### Target density for Mn3ZnO7 (R-3): search over biaxial strain in the (0001) plane

Using Quantum ESPRESSO with PBEsol, we vary the biaxial strain in the (0001) plane for Mn3ZnO7 (R-3) until its density comes to 4.92 g/cm³, within 0.01 g/cm³. Only the settings -2, -1, 0, +1 and +2 % can be computed, and the search is restricted to them.

We start at 0 % and obtain 4.88 g/cm³. The current result is too low, and stretching a crystal usually lowers its density. The search accordingly continues with -2 % and obtains 4.98 g/cm³. From the last two runs, a linear estimate gives -0.8 %. At -1 %, the closest available setting, the result is 4.93 g/cm³. That meets the target of 4.92 g/cm³ within the tolerance. The search ends after three runs.